Calculations with PBEsol in SIESTA are used to identify which of 12 crystals that contain tin has a maximum zone-centre phonon frequency without LO shift of 242.2 cm⁻¹, within 20.0 cm⁻¹. The candidates are treated one at a time. Earlier calculations provide the volume per atom for each candidate, as given in the following table.

```json
[
  {"candidate": "Li2AuSn", "structure": "F-43m", "volume per atom (Å³)": 16.9},
  {"candidate": "PdSnSb2", "structure": "R3m", "volume per atom (Å³)": 30.5},
  {"candidate": "Li2CuSn", "structure": "F-43m", "volume per atom (Å³)": 15.1},
  {"candidate": "TaAlSn2O6", "structure": "P4/mmm", "volume per atom (Å³)": 12.0},
  {"candidate": "SiSn", "structure": "Pmma", "volume per atom (Å³)": 27.1},
  {"candidate": "HfSnO4", "structure": "Cmmm", "volume per atom (Å³)": 12.5},
  {"candidate": "Al2Sn", "structure": "CdI2 type", "volume per atom (Å³)": 20.5},
  {"candidate": "ZnAg2SnS4", "structure": "I-42m", "volume per atom (Å³)": 22.4},
  {"candidate": "SiGeSn2", "structure": "R3m", "volume per atom (Å³)": 28.2},
  {"candidate": "Sn3Se2S", "structure": "Immm", "volume per atom (Å³)": 26.1},
  {"candidate": "GeSnTeSe", "structure": "Pmm2", "volume per atom (Å³)": 28.1},
  {"candidate": "GeSn", "structure": "zinc blende", "volume per atom (Å³)": 29.1}
]
```

Within crystals that contain tin, earlier results show a lower maximum zone-centre phonon frequency without LO shift mostly accompanying a larger volume per atom, which guides the selection.

The first crystal calculated is SiSn, with the result 410.8 cm⁻¹. Since the value is too high, a candidate with a larger volume per atom follows, namely PdSnSb2 with 30.5 Å³. The calculation gives 207.7 cm⁻¹. A straight line through the last two results puts the target at a volume per atom of about 29.9 Å³. GeSn comes nearest among those left, at 29.1 Å³. It gives 234.7 cm⁻¹. This candidate meets the target of 242.2 cm⁻¹: GeSn gives 234.7 cm⁻¹. The search required three runs.